## The effective electron mass across crystals of two elements: locating a target value

The target is an effective electron mass of 0.161 mₑ ± 0.020 mₑ. Among 11 crystals of two elements, candidates are calculated one by one using PBE (VASP). Previously calculated band gaps for all candidates are as follows.

| candidate | structure | band gap (eV) |
|---|---|---|
| CuBr | zinc blende | 0.4 |
| V2O5 | Cm | 1.4 |
| SrO | rock salt | 3.3 |
| Te7Se2 | P1 | 0.3 |
| Ta2O5 | I4/mmm | 1.7 |
| LuF3 | P-3m1 | 7.5 |
| Li2S | antifluorite | 3.4 |
| SiSe2 | P6_222 | 0.8 |
| Bi2O3 | P-3m1 | 1.1 |
| MgO | P6_3mc | 3.5 |
| SiO2 | C2 | 5.6 |

Candidates are ordered using a trend found earlier for crystals of two elements, in which a larger band gap mostly goes with a larger effective electron mass.

The search starts with Bi2O3: 0.273 mₑ.

The next candidate, SiSe2, has a smaller band gap of 0.8 eV, chosen because the last result was too high. Its result is 0.163 mₑ.

With this result, the crystal matching the target of 0.161 mₑ is found.